Finding the pressure at which PtS (P4_2/mmc) has the required mean nearest-neighbour distance

This section looks for the pressure at which the mean nearest-neighbour distance of PtS (P4_2/mmc) is 2.2716 Å, within 0.0030 Å. All runs use PBEsol in Quantum ESPRESSO 7.5. Calculations can be carried out only at the following settings: 0, 4, 8 and 16 GPa.

A first run at 4 GPa yields 2.2872 Å. It is known that pressure usually brings the atoms closer together. With the current value too high, the search moves to 16 GPa, and the run returns 2.2469 Å. Next, a linear estimate through the last two runs gives about 8.6 GPa, so the run is made at 8 GPa, the nearest available. It gives 2.2721 Å. This meets the target: at 8 GPa the result is 2.2721 Å, after three runs in total.